This protocol describes a search for the shear strain between [100] and [001] at which the mean nearest-neighbour distance of Ba2TiNbO6 (P4/mmm) equals 2.1664 Å within 0.0008 Å. All runs use PBEsol in the unnamed plane-wave code. For this question, only the settings 0, +2.25, +4.5 and +6.75 % are open to us in the runs.

The first run, at 0 %, gives 2.1769 Å.
Because the opening run was made at an extreme setting and already gave a value that is too high, the search can only move in one direction. We continue with +2.25 %, which yields 2.1733 Å.
A straight line through the last two runs reaches the target at about +6.6 %. The nearest available setting is +6.75 %, which gives 2.1648 Å.
Since the results at +2.25 % and +6.75 % bracket the target, the next run is at +4.5 %, in between. Result: 2.1690 Å.
No available setting meets the tolerance. The target of 2.1664 Å falls between the results for the neighbouring settings +4.5 % and +6.75 %, yet both miss it by too much. Closest is +6.75 %, which gave 2.1648 Å. Interpolating linearly between the two results, the target would be reached at about +5.9 %.